**Identifying bismuth-doped crystals with a target substitution energy**

Among 14 bismuth-doped crystals, we seek one with a substitution energy of 7.92 eV to within 0.30 eV, calculating the substitution energy with PBEsol in VASP 6.6.1 for one candidate at a time. Earlier calculations provide the change in volume per atom for every candidate, as summarised in the following table.

| candidate | crystal structure | defect | change in volume (%) |
|---|---|---|---|
| Sn2TeSe | R-3m | Bi-doped, cell of 28 atoms | 0.2 |
| Si3Ge3N8 | Imm2 | Bi-doped, cell of 28 atoms | 5.6 |
| Al2CdSnO6 | P-3m1 | Bi-doped, cell of 40 atoms | -1.2 |
| Au2PbP2 | Cmcm | Bi-doped, cell of 30 atoms | 0.1 |
| SnPb3Te4 | R3m | Bi-doped, cell of 32 atoms | 0.2 |
| In4SeS3 | Pm | Bi-doped, cell of 32 atoms | 1.1 |
| MgZnSi2O6 | R3 | Bi-doped, cell of 40 atoms | 7.7 |
| MgZnSn2O6 | R3 | Bi-doped, cell of 40 atoms | 1.5 |
| ZnHgTeSe | R3m | Bi-doped, cell of 28 atoms | -0.3 |
| Sn4Se3S5 | R3m | Bi-doped, cell of 24 atoms | 1.6 |
| Mg2SiSnN4 | I-4 | Bi-doped, cell of 32 atoms | 3.8 |
| PtTeS | P3m1 | Bi-doped, cell of 27 atoms | 0.8 |
| TeSe5 | P1 | Bi-doped, cell of 30 atoms | 1.1 |
| Ti2NbN3 | I4/mmm | Bi-doped, cell of 30 atoms | 4.3 |

Earlier results for bismuth-doped crystals indicate that those with a larger change in volume per atom mostly also have a higher substitution energy, and this trend guides the choice of candidates.

For the first candidate, Bi-doped ZnHgTeSe, the calculated substitution energy is 1.13 eV. The result is below the target, so Bi-doped Si3Ge3N8, with a larger change in volume per atom of 5.6 %, is calculated next and gives 4.74 eV. With the value too low, a larger change in volume per atom is sought, and Bi-doped MgZnSi2O6 (7.7 %) is selected. It returns 8.12 eV. Agreement with 7.92 eV is achieved within the tolerance, identifying this crystal as the one sought.